The question is which of 12 crystals of space group P2 has a band gap of 6.56 eV, within 0.20 eV. I calculate the band gap for one candidate at a time with GLLB-SC in GPAW. The crystal structures were relaxed beforehand with PBE+D3(BJ). The candidates and their known mean atomic masses:

| candidate | mean atomic mass (u) |
|---|---|
| ZrHfI4Cl4 | 91.9 |
| Zn2AsBr | 71.4 |
| ZrTiSn2S8 | 52.7 |
| ZrSnCl8 | 49.4 |
| ZrHfCl8 | 55.3 |
| ZrHfI8 | 128.5 |
| ZrHfBr8 | 90.9 |
| ZrHfF8 | 42.2 |
| ZrTiCl8 | 42.3 |
| ZrBr2Cl2 | 64.4 |
| HfTiI8 | 124.2 |
| ZrHfCl4F4 | 48.8 |

I guide the choice by a trend seen in earlier results for crystals of space group P2: those with a higher mean atomic mass mostly have a smaller band gap.

For the first candidate, ZrTiSn2S8, the result is 0.94 eV. With the result below the target, I go to a lower mean atomic mass and calculate ZrHfF8 (42.2 u). It gives 10.25 eV. Linear estimate from the last two results: the target at a mean atomic mass near 46.4 u. The closest remaining candidate is ZrHfCl4F4, with 48.8 u, and it yields 6.65 eV. The result is close enough to 6.56 eV, so this crystal is my answer.